At which biaxial strain in the (0001) plane does the density of Al4GaSb5 (R3m) come to 4.227 g/cm³, within 0.007 g/cm³? This was determined from PBE calculations performed in VASP. Runs are available at -0.75, 0, +0.75 and +1.5 % and at no other settings.

At +0.75 %, the initial run gave a value of 4.274 g/cm³. The next setting, +1.5 %, was selected on physical grounds: the value so far was too high, and stretching a crystal usually lowers its density. This run gave 4.227 g/cm³. The result is within the tolerance, and no further runs were needed. In total the search took two runs.